## The elastic constant C33 of crystals that contain antimony and the search for a target value

The question was which of 9 crystals that contain antimony would reach an elastic constant C33 of 72.13 GPa, to within 3.00 GPa. To answer it, the elastic constant C33 was calculated for one candidate after another with r2SCAN+D3(BJ), using VASP 6.6.1. Earlier calculations had given the formation energy for each candidate, as shown in the following table.

```
candidate   structure  formation energy (eV/atom)
Al3GaSb2P2      P-4m2                     −0.3981
Sb4Se3           R-3m                     −0.1873
Ga2SbAs         P-4m2                     −0.2875
BiSbTe3           R3m                     −0.1980
Mg3Sb2          P-3m1                     −0.4790
Al2SbAs         P-4m2                     −0.3686
BiSbSe3           R3m                     −0.3517
In2SbAs         P-4m2                     −0.2651
BiSbS3            R3m                     −0.3816
```

For crystals that contain antimony, earlier results had shown that a higher formation energy mostly went with a lower elastic constant C33. The next candidate was chosen with this in mind. For the first candidate, Ga2SbAs, the elastic constant C33 was 112.40 GPa. Because the result was too high, the search turned to a higher formation energy. Sb4Se3, with a formation energy of −0.1873 eV/atom, gave 31.81 GPa. A straight line through the last two results put the target at a formation energy of about −0.2374 eV/atom. Of the remaining candidates, In2SbAs came closest, with −0.2651 eV/atom, and it gave 73.12 GPa. Since this was close enough to 72.13 GPa, this crystal was the one looked for and the search ended after three runs.